## Selecting among crystals of space group Fmmm by mean nearest-neighbour distance

There are 13 crystals of space group Fmmm to choose from. We look for one with a mean nearest-neighbour distance of 2.8531 Å, within 0.0300 Å, calculating one candidate at a time with SevenNet-0 in SevenNet.

The candidates and their known mean atomic masses appear in the table.

| candidate | mean atomic mass (u) |
|---|---|
| GaInTeS | 86.1 |
| W5Mo2 | 158.7 |
| In2Sn2IBrO6 | 64.2 |
| FeMo2 | 82.6 |
| Nb2W | 123.2 |
| SiGeO4 | 27.5 |
| Sc2GeTe4 | 96.1 |
| NbW2Si6 | 69.9 |
| GeSn | 95.7 |
| Ti3NbMn4 | 57.0 |
| Cs2Ni3Se4 | 84.2 |
| GaTlTeS | 108.4 |
| YScAl2N4 | 30.5 |

For crystals of space group Fmmm, previous results link the two properties. A higher mean atomic mass usually comes with a larger mean nearest-neighbour distance. This guides the choice.

The search starts with GaInTeS. The result is 2.8008 Å.

Since the value is too low, the next candidate should have a higher mean atomic mass. For GeSn (95.7 u), the result is 2.7227 Å.

For GeSn, the value moved the wrong way. So the mean atomic mass does not decide the matter alone. The search proceeds. Since the value is too low, the next candidate should have a higher mean atomic mass. For GaTlTeS (108.4 u), the result is 2.8604 Å.

This value is close enough to the target of 2.8531 Å. The search among the crystals ends here.